# Finding the biaxial strain in the plane normal to [001] that gives CsPbCl3 (cubic perovskite) a chosen band gap

At which biaxial strain in the plane normal to [001] does the band gap of CsPbCl3 (cubic perovskite) reach 1.80 eV, within 0.02 eV? We answer this with PBE calculations in the unnamed code. We can run the calculation only at -3, -1.8, -1.2 and 0 %.

The search opens with a run at 0 %. It yields 2.21 eV.

With the first run at the outermost setting and its value too high, all remaining settings lie on a single side. The calculation therefore continues with -1.8 %, which yields 1.98 eV.

Drawing a straight line through the last two results, we expect the target at about -3.21 %. The nearest setting we can use is -3 %, which yields 1.80 eV.

This lies within the tolerance, and the search ends after three runs.